Task: which of 11 crystals that contain boron has a Young's modulus of 273 GPa, within 20 GPa? We calculate the Young's modulus with PET-OMAD-S in UPET 0.3.1, one candidate at a time. Earlier calculations give the formation energy of each candidate. The table lists them.

| candidate | structure | formation energy (eV/atom) |
|---|---|---|
| V2W2B3C | Cm | -0.50 |
| Al3GaInB3N8 | Pm | -0.85 |
| In4B2AsP5 | Cm | -0.07 |
| GaAg2BSeS3 | P1 | -0.37 |
| Ta4B3 | R3m | -0.51 |
| Hf3BC2 | I4/mmm | -0.79 |
| Ga2BSbAs2 | I-4m2 | 0.06 |
| GaB2SbAs2 | I-4m2 | 0.13 |
| In4BSb4As | R3m | 0.15 |
| SrB6 | Pm-3m | -0.45 |
| TaVB4 | Immm | -0.74 |

This rule holds for crystals that contain boron in earlier results: if the formation energy is higher, the Young's modulus is mostly lower. It guides the search.

For V2W2B3C, the first candidate, the Young's modulus is 484 GPa. The result is too high, so we go to a higher formation energy. The next candidate is In4B2AsP5 (formation energy -0.07 eV/atom). We get 107 GPa. A straight line through the last two results puts the target at a formation energy of about -0.26 eV/atom. Of the crystals left, GaAg2BSeS3 comes nearest, with -0.37 eV/atom. It gives 61 GPa. The result for GaAg2BSeS3 moved away from the target. This goes against the rule of thumb. So the formation energy is not all that counts. We continue the search. To bring the value up I go to a lower formation energy: SrB6 at -0.45 eV/atom gives 269 GPa. This is the crystal we were looking for.